Take NaMnPO4 (Pnma). Which pressure gives it a lattice parameter b of 6.1664 Å, to within 0.0100 Å? We'll find out by running PBEsol in the unnamed plane-wave code. The choices are 0, 3, 6, 9 and 12 GPa. Those are the only settings we can run.

The first run is at 0 GPa, and it gives 6.3380 Å. Right now we are too high. Here is the physics: pressure usually shortens the lattice parameters. That points to 3 GPa. The result is 6.2638 Å. A linear estimate from the last two runs says about 6.9 GPa. Closest available is 6 GPa. It gives 6.2067 Å. The straight line through the last two results reaches the target near 8.1 GPa. So next is 9 GPa, the closest we have. That gives 6.1604 Å. That is close enough to 6.1664 Å. The search is done after four runs.

Here are all the runs, in the order we made them.

| pressure (GPa) | b (Å) |
|---|---|
| 0 | 6.3380 |
| 3 | 6.2638 |
| 6 | 6.2067 |
| 9 | 6.1604 |